### How to screen crystals that contain iron for a target orbital moment of the most magnetic element

This search goes through 8 crystals that contain iron to find one with an orbital moment of the most magnetic element of 0.0838 μB, within 0.0010 μB. The orbital moment of the most magnetic element is calculated with LDA in GPAW, one candidate at a time. Earlier calculations give the maximum atomic spin moment of each candidate, listed in the table below.

```
candidate,structure,max. spin moment of an atom (μB)
FeNi,P4/mmm,2.277
FeCu,P4/mmm,2.243
MnFe,CsCl type,1.575
Ti2MnAl2FePt2,P-4m2,0.953
MnFe2Co,P4/mmm,2.017
MnFe3Co2,P-3m1,2.362
Fe2CoGe,F-43m,2.488
FePt,P4/mmm,2.680
```

Among crystals that contain iron, those with a larger maximum atomic spin moment have mostly shown a higher orbital moment of the most magnetic element in earlier results. That rule guides the choice here.

1. As a first try, Fe2CoGe gives 0.0474 μB.
2. Because the result is too low, we choose FePt, whose maximum atomic spin moment of 2.680 μB is larger. Its result is 0.0831 μB.

Here we have found the crystal we wanted, after two runs.